Search for the share of Fe replaced by Co that sets the maximum atomic spin moment of MnFe3 (P4/mmm)

We determine, with PBE calculations in FLEUR MaX-R8.1, the share of Fe replaced by Co that brings the maximum atomic spin moment of MnFe3 (P4/mmm) to 2.88 μB within 0.01 μB. Before these calculations, all structures had been relaxed with PBEsol. Calculations are available only at 0, 33.3, 66.7, 83.3 and 100 %.

The first run, at 66.7 %, gives 2.84 μB. This is too low, and one run does not show in which direction to go, so a second run is made at 33.3 %. It gives 2.52 μB. Reversing the direction, the next run at 83.3 % gives 2.86 μB. The value moved toward the target without reaching it. A run further on, at 100 %, gives 2.88 μB. The target value 2.88 μB is reached within the tolerance, which ends the search.